Among 11 crystals of space group C2/m, one with a formation energy of -2.09 eV/atom is wanted, to within 0.08 eV/atom. The formation energy is obtained for each candidate in turn with PBE, using GPAW 26.7.0. The table below gives the known mean atomic mass of each candidate.

| candidate | mean atomic mass (u) |
|---|---|
| In2Au3Sb | 157 |
| TaVS5 | 56 |
| MnFe6 | 56 |
| V2ZnO6 | 29 |
| Pt2RuTe6 | 140 |
| Fe4Ni | 56 |
| TlAu3S2 | 143 |
| W6C5 | 106 |
| TiSiSn2O8 | 37 |
| Ti5SnP6 | 45 |
| V2NiS4 | 41 |

The choice is guided by earlier results for crystals of space group C2/m: within that group, those with a higher mean atomic mass mostly show a higher formation energy.

First, TlAu3S2 is calculated, giving a formation energy of -0.06 eV/atom.

This is too high, so the next candidate has a lower mean atomic mass: V2ZnO6, with 29 u. It gives -2.08 eV/atom.

This is the crystal sought, as its value is close enough to -2.09 eV/atom.